# Finding the pressure that gives KAlTeS (Pmm2) a wanted lattice parameter b

For KAlTeS (Pmm2), we look for the pressure that brings the lattice parameter b to 4.144 Å, within 0.010 Å. Each setting is calculated with PBE+D4, using CP2K 2026.2. The available settings are 0, 1.5, 3 and 4.5 GPa. Runs at other values are not possible.

The first run, at 3 GPa, gives 4.074 Å. The value so far is too low. Since pressure usually shortens the lattice parameters, the next setting should lie on the side that corrects this, so the next run uses 1.5 GPa. It gives 4.143 Å. That is close enough to the target 4.144 Å, and the search ends after two runs.